To find the strain along [110] under uniaxial stress for which the uniaxial stress of MgCd4Te3Se2 (I-4m2) equals 0.46 GPa within 0.04 GPa, we run a series of LDA calculations in CP2K. Runs are only possible at the following settings: -1.5, -0.75, +0.75 and +1.5 %.

We start at +0.75 %, which gives 0.21 GPa.

It is well established that more stretching needs more tensile stress. With the current value too low, the sensible next choice is +1.5 %, and it yields 0.44 GPa. This is close enough to the target of 0.46 GPa, within the tolerance, and the search ends after two runs.